## Selecting from crystals that contain indium by Young's modulus

The target is a Young's modulus of 85.91 GPa, with a tolerance of 8.00 GPa. We compute candidates from 8 crystals that contain indium one after the other, using PET-OMAD-S in UPET. Earlier calculations give the formation energy for every candidate, as the following table shows.

| candidate | structure | formation energy (eV/atom) |
|---|---|---|
| Y2Ga3InN6 | P31m | -0.706 |
| Al2In3AsPN3 | Pm | -0.217 |
| Sc3InN4 | I4/mmm | -1.489 |
| Ga2InAsP2 | I-4m2 | -0.292 |
| YIn4N5 | Immm | -0.252 |
| InCuAu2Sn | P3m1 | -0.097 |
| Al5InSb5As | Cm | -0.144 |
| Sc3GaIn3N7 | R3m | -0.827 |

Among crystals that contain indium, a higher formation energy has mostly gone together with a lower Young's modulus in earlier results, and the search makes use of this. The first candidate is YIn4N5, and its Young's modulus comes out as 230.67 GPa. The result lies above the target. We move to a higher formation energy and choose InCuAu2Sn (-0.097 eV/atom), which yields 40.41 GPa. Drawing a straight line through the last two results, we expect the target at a formation energy of about -0.134 eV/atom. The nearest candidate left is Al5InSb5As (-0.144 eV/atom), which yields 67.25 GPa. The result lies below the target. We move to a lower formation energy and choose Al2In3AsPN3 (-0.217 eV/atom), which yields 91.93 GPa. The value meets the target of 85.91 GPa within the tolerance, so this crystal is the one we want.